Targeting a given density of states near the Fermi level within crystals of space group P-6

Among 9 crystals of space group P-6, a crystal with a density of states near the Fermi level of 0.392 states/eV per atom, within 0.009 states/eV per atom, was sought. The density of states near the Fermi level was calculated for one candidate at a time with r2SCAN in VASP. All crystal structures were relaxed beforehand with PBE.

Each candidate is listed below with its mean atomic mass, which was available before the search.

```
candidate    mean atomic mass (u)
Pd6SiGeSn                    95.3
Mn6AlBSb                     54.4
Sr3Hg3As2P                  116.2
Ta2NbC3                      81.8
Co3W3Si2Ge                   95.2
Ta2NbP3                      91.3
Ti6AlBSb                     49.6
Ba2CuS3                      72.4
Ni3Ir3Si2Ge                  97.9
```

Earlier results for crystals of space group P-6 show that those with a higher mean atomic mass mostly have a lower density of states near the Fermi level. This trend guided the choice of candidates.

The calculation for Ti6AlBSb, taken first, yields 0.588 states/eV per atom.

Since the value exceeds the target, Ba2CuS3 was taken next because of its higher mean atomic mass of 72.4 u. The result is 0.476 states/eV per atom.

Connecting the last two results by a straight line gives a mean atomic mass of about 89.5 u for the target. The next candidate, Ta2NbP3 (91.3 u), gives 0.386 states/eV per atom.

The result matches the target of 0.392 states/eV per atom within the tolerance, so this is the crystal sought.